At which pressure does InAlN2 (P3m1) attain a lattice parameter c of 5.3149 Å, to within 0.0070 Å? This was determined from PBE+D3(BJ) calculations performed with GPAW. Calculations are available only at the following settings: 0, 5, 10, 15 and 20 GPa.

An initial calculation at 15 GPa yields 5.3489 Å.

Because pressure usually shortens the lattice parameters, a value that is too high indicates on which side the target lies. The next run was therefore made at 20 GPa and yielded 5.3197 Å. With the target of 5.3149 Å reproduced within the tolerance, the search is complete.